## Locating the strain along [001] under uniaxial stress that gives SiGe (zinc blende) a chosen mean nearest-neighbour distance

The aim is to find the strain along [001] under uniaxial stress at which the mean nearest-neighbour distance of SiGe (zinc blende) reaches 2.395 Å, to within 0.001 Å. Calculations with LDA in the unnamed plane-wave code are used for this. No settings other than 0, +1.2, +2.4 and +3.6 % are available for calculation.

At 0 %, the first result is 2.380 Å.

So far the value is too low. It is known that stretching a crystal usually moves its atoms apart. Accordingly, +2.4 % is tried next and gives 2.390 Å.

Drawing a straight line through the last two results gives about +3.6 %, so the next run is at +3.6 %, the nearest setting. It gives 2.395 Å.

That is close enough to 2.395 Å, and the search finishes here.